Which pressure gives Cr4AlCuS8 (F-43m) a change in volume per atom of −4.61 %, within 0.60 %? We find out by calculation with SevenNet-0 in SevenNet. Runs are available only at 3, 6, 9 and 12 GPa.

We begin at 6 GPa. The result is −6.00 %. This value is too low. One run does not show which way to go. So a second run is made at 12 GPa, and it gives −10.61 %.

Draw a straight line through the last two results. It meets the target near 4.2 GPa. We run the nearest setting, 3 GPa, and get −3.19 %. Consider the neighbours 3 GPa and 6 GPa. One result lies below −4.61 %, the other above. Both lie outside the tolerance. The closer of the two is 6 GPa, at −6.00 %. Drawing a straight line between them gives about 4.5 GPa for the target.